**Crystals that contain iron screened for a target bulk modulus**

We look for a crystal with a bulk modulus of 43 GPa, within 8 GPa, among 12 crystals that contain iron. Candidates are calculated one at a time with PET-OMat-S, using UPET 0.3.1.

The table below lists the volume per atom of every candidate, taken from earlier calculations.

```
candidate           volume per atom (Å³)
Fe3Ni5 (P2/m)                      10.45
CrFeN2 (P-4m2)                      9.92
Fe2NiOsB4 (Pm)                      8.57
Mn3Fe3Ni4 (P4/mmm)                 11.15
Ca2LaFeO6 (R-3)                    13.65
Fe5CoSe6 (P-3m1)                   16.44
Mg3Fe3As4 (P-43m)                  18.52
Ga4FeAgSe8 (C2)                    25.33
Fe4TeS7 (R3)                       14.06
CrFeTe2 (Imm2)                     20.97
Ta4Fe2IrOs (R-3m)                  15.62
FeSiGe (Cmmm)                      13.49
```

The selection is guided by a trend seen in earlier results for crystals that contain iron: a larger volume per atom mostly comes with a lower bulk modulus.

First, Ga4FeAgSe8 is calculated, giving 34 GPa. Since the value is too low, the next choice is CrFeTe2, with a smaller volume per atom of 20.97 Å³. The result is 41 GPa. The result lies within the tolerance, which makes this the crystal the search set out to find.